## Searching among crystals that contain yttrium for a chosen band gap

To find which of 9 crystals that contain yttrium reaches a band gap of 2.9 eV within 0.1 eV, candidates are calculated in turn with mBEEF in VASP 6.6.1. Earlier calculations provide the volume per atom for every candidate. These values are collected in the following table.

```
candidate          volume per atom (Å³)
La3YO (Pm-3m)                     27.69
LaYAl2O6 (P4/mmm)                 10.41
LaYIn2O6 (P4/mmm)                 13.96
YGa5Co (P4/mmm)                   16.82
YVO4 (I4_1/a)                     11.98
LaYSe3 (Pnma)                     28.98
YPb3 (Cu3Au type)                 28.33
YScIn2N4 (R3m)                    12.85
YScIn2N4 (P2/m)                   12.84
```

In earlier results for crystals that contain yttrium, candidates with a larger volume per atom have mostly had a smaller band gap. This is used here to narrow the choice.

1. For YScIn2N4 (P2/m), the first candidate, the result is 2.2 eV.
2. The value is below the target. The next candidate therefore has a smaller volume per atom: LaYAl2O6, at 10.41 Å³, gives 3.9 eV.
3. A straight line through the last two results puts the target at a volume per atom of about 11.84 Å³. Of the candidates left, YVO4 (11.98 Å³) comes nearest, and it gave 3.1 eV.

The search for a crystal with a target of 2.9 eV stops here without a result. Judging from the computed values and the guiding rule, such a crystal would need a volume per atom between 11.98 Å³ and 12.84 Å³, and no candidate left to try lies in that interval. The nearest value came from YVO4, which reached 3.1 eV.